### Matching a wanted mean nearest-neighbour distance within crystals of space group R-3m

The aim here is to find, among 11 crystals of space group R-3m, one with a mean nearest-neighbour distance of 2.123 Å to within 0.030 Å. Each candidate gets its own MACE-MPA-0+D3(BJ) calculation in MACE 0.3.16, one after the other. Each candidate's mean atomic mass is known in advance, and the list is below.

```
candidate  mean atomic mass (u)
MgSiN2                    20.10
InCuO2                    52.59
Mg3Zn2O5                  28.37
KYS2                      48.03
InAgO2                    63.67
Y2AlGa2N5                 41.43
Sn2TeS3                   76.87
LiCoO2                    24.47
CaCl2                     36.99
AgBiS2                    95.24
YAl2CNO                   30.81
```

In earlier results for crystals of space group R-3m, those with a higher mean atomic mass have tended to show a larger mean nearest-neighbour distance, and we use that to choose the next candidate.

1. The first candidate is MgSiN2, and it gives 1.980 Å.
2. Since we fell short, the next candidate is Mg3Zn2O5, whose mean atomic mass is higher at 28.37 u. It comes out at 2.117 Å.

This is the one we were looking for, found after two runs.